Calculations with PBEsol in Quantum ESPRESSO were used to find at which biaxial strain in the (001) plane the density of Ni3PtSiGe3 (Pm) came to 9.71 g/cm³, within 0.01 g/cm³. Runs were possible only at -3, -2, -1 and 0 %.

The first calculation was done at 0 % and gave 9.45 g/cm³.

At this point the result was too low. It is known that stretching a crystal usually lowers its density, so the search moved to -1 %. This gave 9.53 g/cm³.

The straight line through the two latest points met the target at about -3.3 %. At -3 %, the nearest available setting, the result was 9.70 g/cm³.

Since this lay within the tolerance, the search was complete.